### Finding a crystal with a given volume per atom among crystals that contain germanium

The question is which of 11 crystals that contain germanium reaches a volume per atom of 20.78 Å³, to within 0.40 Å³. Each candidate is calculated separately with LDA, using CP2K.

For every candidate, the mean atomic mass is already known. It is listed in the table below.

| candidate | structure | mean atomic mass (u) |
|---|---|---|
| Ge4TeSe3S4 | P3m1 | 65.3 |
| MgSi2GeP4 | I-4 | 34.6 |
| CoNi3Ge8 | P4/mmm | 68.0 |
| ZrSiGe2 | P3m1 | 66.1 |
| CdGeI2O2 | Pmm2 | 78.5 |
| ScGeSbTe4 | R3m | 107.1 |
| MgZnGe2O6 | R3 | 33.1 |
| GePbS3 | Cm | 75.2 |
| Si3Ge2PbC2 | P3m1 | 57.6 |
| Si5GeSn2 | Amm2 | 56.3 |
| GeO2 | P2_13 | 34.9 |

Among crystals that contain germanium, a higher mean atomic mass mostly goes with a larger volume per atom, as earlier results show. We use this to choose among the candidates. First, Si3Ge2PbC2 is calculated. The result is a volume per atom of 15.72 Å³. This is too low, so the next candidate should have a higher mean atomic mass. We take CdGeI2O2, whose mean atomic mass is 78.5 u. It gives 21.18 Å³. This crystal meets the target of 20.78 Å³ within the tolerance. The search ends here, after two runs.